Which of 12 crystals of three elements has a transverse speed of sound of 3.1 km/s, within 0.1 km/s? To find out, we run MACE-MPA-0 calculations in MACE, one candidate per run. Earlier calculations have the mean nearest-neighbour distance for all the candidates, listed below.

```
candidate,structure,mean nearest-neighbour distance (Å)
Ta3Nb5N8,P3m1,2.2222
Ga2CS,R3m,2.0678
TiNbN2,Pmm2,2.1808
Ge3N2O3,Cmc2_1,1.8840
VWC2,R3m,1.9500
SiSnSe4,Fmm2,2.3887
Li2ZnO2,P2_1/c,1.9340
ScAl3N4,Pm-3m,2.1143
HfNb3N4,Pm-3m,2.2387
CsCaI3,Cmcm,3.3213
Fe5Rh4Ir,P4/m,2.6094
FePd3Pt4,P-4m2,2.7374
```

So for crystals of three elements, earlier results say the mean nearest-neighbour distance and the transverse speed of sound mostly move in opposite directions. A larger mean nearest-neighbour distance tends to mean a lower transverse speed of sound, and we pick on that basis. Starting with VWC2, we get a transverse speed of sound of 1.9 km/s. This undershoots. The search turns to Ge3N2O3, whose mean nearest-neighbour distance is smaller at 1.8840 Å. The result is 3.5 km/s. That is too high, so a crystal with a larger mean nearest-neighbour distance comes next: Li2ZnO2, with a mean nearest-neighbour distance of 1.9340 Å. It gives 3.1 km/s. That matches 3.1 km/s, so the search ends here after three runs.